Which biaxial strain in its plane gives Ge2PBr (single layer) a film height of 8.71 Å, within 0.01 Å? Runs with PBE in VASP settle the question. Calculations are available only at the following settings: -2.4, -1.2, 0, +1.2 and +2.4 %.

Starting at 0 %, the value comes out as 8.66 Å.
The value is too low. With only one run the direction is unknown, so a second run follows at −2.4 %, giving 8.78 Å.
A linear estimate from the last two runs points to about −1.0 %. The closest setting available is −1.2 %, which gives 8.71 Å.
The target of 8.71 Å is thus met within the tolerance, and the search stops here.